This entry looks for a bulk modulus of 227.40 GPa, to within 7.00 GPa, among 11 crystals of space group Cm, calculating one candidate at a time with MACE-MPA-0 in MACE 0.3.16. From earlier runs, the mean nearest-neighbour distance of each candidate is as follows.

| candidate | mean nearest-neighbour distance (Å) |
|---|---|
| Mg2TiSiO6 | 1.85 |
| B4SbAsP2 | 2.03 |
| FeNiB | 2.12 |
| AlGa3In2AsP5 | 2.43 |
| GaIn5As3N3 | 2.26 |
| AlGaB2N4 | 1.67 |
| Ga4SbAsP2 | 2.43 |
| Ga7InAs3P5 | 2.41 |
| AlGa4In3Sb8 | 2.71 |
| Ga3BAs3N | 2.07 |
| Zr3Ti3WN7 | 2.14 |

Within crystals of space group Cm, earlier results mostly pair a larger mean nearest-neighbour distance with a lower bulk modulus. The selection follows this.

For GaIn5As3N3, the first candidate, the calculated bulk modulus is 74.46 GPa.

The result lies below the target, so the search moves to a smaller mean nearest-neighbour distance. AlGaB2N4, at 1.67 Å, gives 224.84 GPa.

Found it. This crystal meets the tolerance after two runs.